This workflow looks for the pressure that brings the density of Ce2AlRuO6 (P4/mmm) to 7.61 g/cm³, with a tolerance of 0.02 g/cm³. The calculations use PET-OMat-S in UPET 0.3.1. No run can be made at settings other than 0, 2.5, 5 and 10 GPa.

Starting at 0 GPa, the calculation returns 7.23 g/cm³. A result that is too low can be corrected with a known relation, namely that pressure raises the density. Following it, the search continues at 5 GPa, which gives 7.42 g/cm³.

A straight line through the last two runs reaches the target at about 10.0 GPa. The nearest available setting is 10 GPa, which gives 7.60 g/cm³. With this result inside the tolerance, the workflow stops, having used three runs in total.